## A target elastic constant C33 among crystals of space group P4/mmm

Among 13 crystals of space group P4/mmm, a crystal with an elastic constant C33 of 132 GPa within 8 GPa is sought. The elastic constant C33 is calculated for one candidate at a time, with SevenNet-l3i5 in SevenNet 0.13.0.

The mean nearest-neighbour distance of each candidate is known from earlier calculations and is listed below.

```
candidate	mean nearest-neighbour distance (Å)
Ba2HfReO6	2.23
BaTaPO2	2.35
Ti3NbN4	2.12
Ba2MnCdO4	2.25
CuAgF2	2.40
Ta2MnFe	2.62
NaAuO	2.19
GeSnSe2	2.94
BaRu2SnO6	2.16
Cu7Ir	2.57
BaHf2SnO6	2.25
ZrGe2SnO6	2.20
V2ZnAl	2.66
```

Earlier results for crystals of space group P4/mmm show that those with a larger mean nearest-neighbour distance mostly have a lower elastic constant C33. For crystals of space group P4/mmm, this is used to guide the choice.

For NaAuO, the first candidate, an elastic constant C33 of 320 GPa is obtained. With the result too high, Cu7Ir is calculated next, as its mean nearest-neighbour distance of 2.57 Å is larger. The value obtained is 187 GPa. By linear estimate, the target corresponds to a mean nearest-neighbour distance of about 2.73 Å. The next candidate is therefore V2ZnAl, whose mean nearest-neighbour distance is 2.66 Å. It gives 202 GPa. The value obtained for V2ZnAl moved in the wrong direction, so the mean nearest-neighbour distance alone does not decide the outcome. Further candidates are calculated. A larger mean nearest-neighbour distance is sought because the last value is too high. The candidate GeSnSe2 (2.94 Å) is taken and gives 133 GPa. This is the crystal that was looked for. The search is concluded after four runs.